I sought the thickness of a film with (110) faces at which the band gap of ZnTe (zinc blende) reaches 1.68 eV within 0.04 eV, using PBEsol calculations in VASP 6.6.1. Calculations can be carried out only at the following settings: 4.3, 8.6, 12.9 and 17.2 Å.

The initial calculation at 8.6 Å resulted in 1.86 eV. The result is too high, but one point cannot show the direction of change, so I added a run at 17.2 Å. This gave 1.57 eV. I next ran at 12.9 Å, between 8.6 Å and 17.2 Å, whose results bracket the target. This gave 1.67 eV. This is close enough to 1.68 eV to fall within the tolerance, so no further runs were needed.